The task is to find, among 16 crystals that contain cobalt, one whose density equals 4.414 g/cm³ to within 0.300 g/cm³. Candidates are calculated one after another with PBE, using GPAW 26.7.0.

The table below gives the known mean atomic mass of every candidate.

| candidate | mean atomic mass (u) |
|---|---|
| Co6WMo (P4/mmm) | 79.17 |
| HfCo4Mo (F-43m) | 85.03 |
| CoCu2 (CdI2 type) | 62.01 |
| CaCo4O8 (R-3m) | 31.06 |
| CoNi2Si6 (I4/mmm) | 38.31 |
| Ba2NbCoO6 (P4/mmm) | 52.25 |
| FeCo3Ni3Pt (P4mm) | 75.48 |
| YVCoCu (Amm2) | 65.58 |
| Sc3CoC4 (Immm) | 30.23 |
| CoPd3Te2Se2 (P3m1) | 98.92 |
| CoRu (Cmmm) | 80.00 |
| CoCu5Sn6 (P-3m1) | 90.74 |
| CoNiSiGe (P2_1) | 54.59 |
| MnCoO2 (R-3m) | 36.47 |
| Sr2CoWS6 (Fm-3m) | 61.04 |
| Co5Cu3 (P-6m2) | 60.66 |

For crystals that contain cobalt, earlier work suggests a general tendency: where the mean atomic mass is higher, the density is mostly higher as well. The search makes use of this.

1. The first calculation, for CoRu, yields 10.259 g/cm³.
2. Since the value is too high, the next candidate should have a lower mean atomic mass. Sc3CoC4, with 30.23 u, gives 4.519 g/cm³.

The result identifies this crystal as the one sought, which concludes the search.